Which of 11 crystals that contain barium has a formation energy of -1.85 eV/atom, within 0.10 eV/atom? We calculate the formation energy for one candidate at a time, with PBEsol in GPAW.

For each candidate, the mean nearest-neighbour distance comes from earlier calculations. They are listed here.

```
candidate   structure  mean nearest-neighbour distance (Å)
BaFe2S4        P6_322                                2.323
BaHg2P2        I4/mmm                                2.712
BaSrZrTiO6      F-43m                                2.157
Ba2CuWSe6        I4/m                                2.633
Ba2Ge3           Imm2                                2.832
BaSrHf2O6        Cmmm                                2.211
BaSrSb2O6          Cm                                2.149
BaZnGaPt          R3m                                2.740
BaSn2PbO6        Pmm2                                2.175
BaMnCu2        P4/mmm                                2.674
BaSnTeO2       P4/mmm                                2.512
```

A rule of thumb guides the next pick. In earlier results for crystals that contain barium, those with a larger mean nearest-neighbour distance mostly have a higher formation energy.

1. Ba2CuWSe6 comes first. It gives -0.84 eV/atom.
2. To bring the value down, we need a smaller mean nearest-neighbour distance. BaFe2S4 has 2.323 Å and gives -0.86 eV/atom.
3. Too high. BaSrSb2O6 has a smaller mean nearest-neighbour distance, namely 2.149 Å, so it comes next. It gives -2.09 eV/atom.
4. A linear estimate points to a mean nearest-neighbour distance near 2.183 Å. The nearest remaining candidate is BaSn2PbO6, with 2.175 Å. Its result is -1.87 eV/atom.

So the search has found its crystal. It took four runs.